**The mean nearest-neighbour distance of Ca2TeSe (R3m) as a function of strain along [0001] under uniaxial stress: work so far**

At which strain along [0001] under uniaxial stress does Ca2TeSe (R3m) reach a mean nearest-neighbour distance of 2.8401 Å, within 0.0005 Å? We settle this with LDA calculations done in CP2K. The available settings are -1.5, -0.75, 0, +0.75 and +1.5 %, and any answer must come from this list.

The search begins at 0 %, with a result of 2.8447 Å.

Our current value was too high. Physics helps here: stretching a crystal usually moves its atoms apart. That fixes the side of the next setting, -0.75 %, and the run there gave 2.8422 Å.

A straight line through the last two runs reaches the target at about -1.38 %. The nearest setting available is -1.5 %, and it gives 2.8400 Å.

The value is within the tolerance, and we stopped the search at this point, after three runs in total.